## Which thickness of a hydrogen-capped film with (0001) faces gives the target electron affinity in Ge (P6_3/mmc)

Which thickness of a hydrogen-capped film with (0001) faces gives Ge (P6_3/mmc) an electron affinity of 3.96 eV, within 0.01 eV? This is found by calculation, with r2SCAN in GPAW 26.7.0. Calculations are limited to 6.6, 9.9, 13.2 and 16.5 Å.

At 6.6 Å, the first calculation gives 3.79 eV. The first run used the setting at one end of the range, and its value was too low. Only settings on one side remain, so 9.9 Å is next. It gives 3.92 eV.

The step was in the right direction but fell short. A run at 16.5 Å gives 4.00 eV. With the target between the results at 9.9 Å and 16.5 Å, the run at 13.2 Å comes next and gives 3.96 eV. The result is within the tolerance. The search is complete after four runs.